**Matching a required transverse speed of sound within a set of crystals of space group P2/m**

This record addresses the following question: which of 9 crystals of space group P2/m has a transverse speed of sound of 2.6 km/s, within 0.1 km/s? The transverse speed of sound is calculated for one candidate at a time with PET-OMat-S in UPET 0.3.1. Earlier calculations give the following values of volume per atom for the candidates.

| candidate | volume per atom (Å³) |
|---|---|
| Ag2Au2Pt | 17.2 |
| Al8CoNi4Rh | 13.5 |
| Ta3Nb2Ru5 | 16.1 |
| Al5Ni | 14.9 |
| Nb2VRe | 16.2 |
| Zr2CrMo5N8 | 10.4 |
| CoRh | 12.6 |
| Al2CoNi | 11.8 |
| Mn3Co2Ni4Pt3 | 12.7 |

Among crystals of space group P2/m, a larger volume per atom has mostly gone with a lower transverse speed of sound in earlier results, and the search uses this as a guide.

For Al5Ni, the first crystal calculated, the transverse speed of sound is 3.1 km/s. As the result exceeds the target, the next candidate should have a larger volume per atom. Ta3Nb2Ru5, with 16.1 Å³, yields 2.6 km/s. As the result falls within the tolerance, this crystal is the one the search was for.